Problem: for GaCuO2 (P3m1), which pressure brings the Fermi velocity to 1.1 ×10⁵ m/s within 0.1 ×10⁵ m/s? Each trial is an r2SCAN+D4 calculation in VASP. A separate method, PBE, was used to relax the structures first. Only the settings 0, 2, 4 and 6 GPa can be used for runs.

At 0 GPa, the first run gives 1.7 ×10⁵ m/s. An end setting was used first and its value is too high. Only one side is left to search, and 4 GPa comes next, with 1.5 ×10⁵ m/s. Still short of the target in the right direction, we move further to 6 GPa. It yields 1.1 ×10⁵ m/s. So the setting sought is 6 GPa, where the value is 1.1 ×10⁵ m/s. It took three runs to reach 1.1 ×10⁵ m/s.